## Search among crystals that contain titanium for a crystal with a given refractive index

I want to find, among 9 crystals that contain titanium, one with a refractive index of 2.85, within 0.04. I compute the candidates one after another with PBEsol in Quantum ESPRESSO 7.5. All structures used here had first been relaxed with PBE.

From earlier calculations I already have the minimum direct gap for every candidate:

| candidate | structure | minimum direct gap (eV) |
|---|---|---|
| TiO2 | P6_222 | 3.40 |
| TiO2 | I4_1/amd | 2.38 |
| TiSiC2 | P3m1 | 1.31 |
| BaTiO3 | R3m | 3.03 |
| PbTiO3 | Amm2 | 2.58 |
| PbTiO3 | P4mm | 2.80 |
| BaTiO3 | Amm2 | 2.89 |
| TiO2 | Fd-3m | 3.23 |
| TiSiO4 | F-43m | 4.26 |

Earlier results for crystals that contain titanium show that those with a larger minimum direct gap mostly have a lower refractive index. I use this to guide the choice of the next candidate. I start with BaTiO3 (R3m). Its refractive index comes out as 2.36. The value is below the target. I move to TiO2 (I4_1/amd), whose minimum direct gap is smaller (2.38 eV), and obtain 2.59. A straight line through the last two results puts the target at a minimum direct gap of about 1.65 eV. Among the remaining candidates, TiSiC2 comes nearest (1.31 eV). It gives 3.59. I stopped the search after three runs. The results and the search rule point to a minimum direct gap between 1.31 eV and 2.38 eV for a crystal with a value near 2.85, yet no candidate I have not yet computed lies in this interval. Of the crystals computed, TiO2 (I4_1/amd) came closest, with 2.59.